## The minimum direct gap of GaInN2 (P3m1) as a function of strain along [0001] under uniaxial stress

This brief looks for the strain along [0001] under uniaxial stress at which GaInN2 (P3m1) has a minimum direct gap of 0.410 eV, to within 0.010 eV. The calculations use AM05 and are run with Quantum ESPRESSO 7.5. For reference, the available settings are -1.2, 0, +1.2 and +2.4 %, and no others.

Starting at +1.2 %, the calculation gives 0.266 eV. This is too low. One run does not show which way to go, so a second run is made at 0 %. It gives 0.345 eV. A straight line through the last two runs reaches the target at about −1.0 %. The nearest available setting is −1.2 %, which gives 0.414 eV. This lies within the tolerance, so the search ends after three runs.